Searching sheets that contain tungsten for a chosen minimum direct gap

Among 12 sheets that contain tungsten, we looked for one with a minimum direct gap of 2.054 eV, allowing 0.040 eV, and evaluated the candidates one by one with rev-vdW-DF2 in VASP.

From earlier calculations, the candidates have the following values of mean nearest-neighbour distance.

```
candidate                     form  mean nearest-neighbour distance (Å)
WTeSe      turned 180°, Te over Se                               2.6148
W2TeS3                    2 layers                               2.4644
WMoSe2S2              single layer                               2.4537
WO2                       2 layers                               2.0509
WMoSe4                    2 layers                               2.5405
WMoSeS3               single layer                               2.4284
WMo3O12               single layer                               1.8040
W3MoSeS7              single layer                               2.4215
WTeS            parallel, S over W                               2.5336
Cu2WS4                    2 layers                               2.2659
WMo2Se6                   2 layers                               2.5390
W2MoS6                    2 layers                               2.4130
```

Since sheets that contain tungsten with a larger mean nearest-neighbour distance have mostly shown a smaller minimum direct gap in earlier results, the candidates are chosen with this in mind.

1. We started with WO2, which gives 1.705 eV.
2. The value is below the target, and the next candidate therefore has a smaller mean nearest-neighbour distance. For WMo3O12, with 1.8040 Å, the result is 2.068 eV.

This is within the tolerance, so the crystal sought has been found after two runs.